The aim of this search is to find the biaxial strain in the (010) plane at which the in-plane stress of Ga2In3As2P3 (Imm2) reaches −1.05 GPa, within 0.20 GPa. Each run is an LDA calculation in the unnamed plane-wave code. No run can be made at settings other than -1.5, -0.75, +0.75 and +1.5 %.

The search starts at +1.5 %, where the result is 2.12 GPa. The current result is too high. Since more stretching needs more tensile stress, the next setting is chosen on the side that corrects this, which is −0.75 %. It gives −1.10 GPa. At −0.75 % the value is −1.10 GPa, which is within the tolerance. The search is complete after two runs. From an interpolation between the calculated runs, the value of exactly −1.05 GPa corresponds to about −0.715 %.